Goal: find, among 11 crystals that contain sulfur, one with a minimum direct gap of 3.10 eV (±0.10 eV). Each candidate is calculated in turn with TPSS in Quantum ESPRESSO 7.5. The structures were relaxed with PBEsol beforehand. The mean atomic mass is already known for each candidate:

```
candidate          mean atomic mass (u)
CsAlS2 (Fd-3m)                       56
CdS (P3_121)                         72
MgS (wurtzite)                       28
MgCd3S4 (Cmmm)                       61
Ag6HS2Cl (C2)                        75
Rb4Au6S5 (P31m)                     112
KLaS2 (R-3m)                         61
Zr3HfS8 (P-4m2)                      59
CdS (zinc blende)                    72
Al2S3 (R-3c)                         30
BeS (wurtzite)                       21
```

Going by past results for crystals that contain sulfur, those with a higher mean atomic mass mostly show a smaller minimum direct gap, and the candidate is chosen accordingly. I started with Ag6HS2Cl. Its minimum direct gap comes out as 1.50 eV. Too low. A lower mean atomic mass should help, so the next candidate is CsAlS2, with a mean atomic mass of 56 u. It gives 2.40 eV. As the value fell short of the target, MgS, whose mean atomic mass is lower at 28 u, was calculated next and gave 3.72 eV. Above the target. A higher mean atomic mass is tried with Al2S3 (30 u), which gives 3.10 eV. So this one matches 3.10 eV, and the search ends here.